## Dependence of the uniaxial stress of LaMg (CsCl type) on strain along [001] under uniaxial stress

Calculations with r2SCAN in the unnamed code are used to find the strain along [001] under uniaxial stress at which LaMg (CsCl type) has a uniaxial stress of 0.3 GPa, within 0.1 GPa. Runs are restricted to -2, -1, +1 and +2 %.

At −1 %, a value of −0.2 GPa is obtained in the first run. Because more stretching needs more tensile stress, and the value so far is too low, the search was moved to +1 %. A value of 0.2 GPa was found. The target of 0.3 GPa is thereby met within the tolerance. No further runs are needed.